Among 11 crystals that contain niobium, one is sought whose formation energy is -2.7465 eV/atom, within 0.1000 eV/atom. Each candidate is calculated in turn, using SevenNet-l3i5 in SevenNet.

The table below lists the mean nearest-neighbour distance of each candidate. These values come from earlier calculations.

```
candidate	structure	mean nearest-neighbour distance (Å)
TiNb5N6	P-3m1	2.199
NbSi4Ge6Sn	C222	2.455
Nb5C2N3	R-3m	2.209
NbW	R-3m	2.853
Na3LiNb4O12	R3	1.994
NbWC	R3m	2.134
NbMo3	Cmmm	2.717
TaNbO5	Pm	1.949
TaNbC2	R-3m	2.241
SrNbO3	Imma	2.170
TiNbW2Si4	Pmm2	2.583
```

For crystals that contain niobium, a larger mean nearest-neighbour distance mostly goes with a higher formation energy. The search uses this as a guide.

The first calculation is for Na3LiNb4O12. Its formation energy is -2.4243 eV/atom.

The value is too high. So the search moves to a smaller mean nearest-neighbour distance. The next candidate is TaNbO5 (1.949 Å), which gives -2.6774 eV/atom.

The value is close enough to -2.7465 eV/atom. This crystal is therefore the answer.